Sought is a crystal among 11 crystals that contain zinc whose formation energy is -2.490 eV/atom (within 0.060 eV/atom). Candidates are calculated one after the other with AM05, using SIESTA 5.4.2. From earlier calculations, the following values of mean nearest-neighbour distance are available for the candidates:

| candidate | structure | mean nearest-neighbour distance (Å) |
|---|---|---|
| Mg3Zn4Se5S2 | R3m | 2.4592 |
| ZnCd3Te2Se2 | Amm2 | 2.6080 |
| ZnAl4CdO8 | F-43m | 1.9469 |
| ZnHg2Te3 | P3m1 | 2.7695 |
| ZnPbSe2 | R-3m | 2.7914 |
| ZnCdPbSe3 | P3m1 | 2.6090 |
| Zn4CdO5 | I-4m2 | 1.9998 |
| ZnCd3Te3Se | Amm2 | 2.6392 |
| ZnHg4Te5 | I-4m2 | 2.8107 |
| ZnCdSe2 | P3m1 | 2.5191 |
| MgZn3O4 | Pm | 1.9772 |

Previous calculations on crystals that contain zinc mostly show a higher formation energy for those with a larger mean nearest-neighbour distance. The search was guided accordingly. A first calculation for ZnCd3Te3Se yields -0.340 eV/atom. The value lies above the target, and a candidate with a smaller mean nearest-neighbour distance is taken: ZnAl4CdO8 (1.9469 Å), which gives -2.499 eV/atom. This crystal matches the target of -2.490 eV/atom within the tolerance and is taken as the result of the search.